For Al6Cu2Ru (I4/mmm), the pressure that gives a mean nearest-neighbour distance of 2.4867 Å, within 0.0020 Å, is sought here with r2SCAN in VASP. The accessible settings are limited to 0, 1.5, 3 and 4.5 GPa, and no intermediate values can be run.

The search starts at 0 GPa, which gives 2.4919 Å. Because pressure usually brings the atoms closer together, a value that is too high indicates which side to search next. The choice is 3 GPa, giving 2.4736 Å. Drawing a straight line through the last two results points to about 0.9 GPa. At 1.5 GPa, the nearest setting available, the result is 2.4825 Å. None of the available settings gives a result within the tolerance. The target of 2.4867 Å falls between the results of the neighbouring settings 0 GPa and 1.5 GPa. 1.5 GPa is the closer of the two, with 2.4825 Å, and a straight line between both results meets the target at about 0.8 GPa.